Using SIESTA and RPBE, the ionisation energy is calculated for candidates from a set of 8 films that contain cadmium, one at a time, until a value within 0.05 eV of 5.76 eV is found. The crystal structures were relaxed beforehand with PBE.

Earlier calculations give the following values of band gap for the candidates.

| candidate | crystal structure | film | band gap (eV) |
|---|---|---|---|
| Mg2Cd2TeSe3(11-20) | P3m1 | 4.4 Å | 2.8 |
| Mg3Cd3Te2SeS3(10-10) | P31m | 19.5 Å | 1.8 |
| MgCdSe2(10-10) | P6_3mc | 3.7 Å | 2.5 |
| Ba3Cd2As4(010) | C2/m | 4.7 Å | 0.6 |
| Cd2HgSeS2(11-20) | P3m1 | 8.5 Å | 1.5 |
| Mg2ZnCdS4(11-20) | P3m1 | 4.0 Å | 3.4 |
| Cd5Se4S(11-20) | R3m | 4.3 Å | 2.2 |
| CdPbTe2(11-20) | R-3m | 4.5 Å | 1.2 |

The choice is guided by earlier results for films that contain cadmium: in these, the ionisation energy is mostly higher where the band gap is larger. Run 1, Mg2ZnCdS4(11-20): 6.22 eV. Since the value exceeds the target, the search moves to a smaller band gap. Mg2Cd2TeSe3(11-20), at 2.8 eV, gives 5.94 eV. The two most recent results, on a straight line, reach the target at a band gap of approximately 2.4 eV. Calculated next: MgCdSe2(10-10) (2.5 eV), with 5.74 eV. This crystal is the one sought, and the search ends.